Question: at which pressure does the volume per atom of CoNiIrSi6 (I4mm) reach 13.2 Å³, within 0.1 Å³? Calculations with MACE-MPA-0 in MACE are used to find out. Runs can be done only at 0, 3, 6 and 12 GPa.

The first setting tried is 0 GPa, which gives 14.0 Å³. Pressure lowers the volume per atom. With the value too high, that points to 6 GPa as the next setting. Result: 13.5 Å³. On a linear estimate the target lies at about 9.6 GPa. The closest setting that can be run is 12 GPa: 13.2 Å³. This meets the target of 13.2 Å³. Search ends.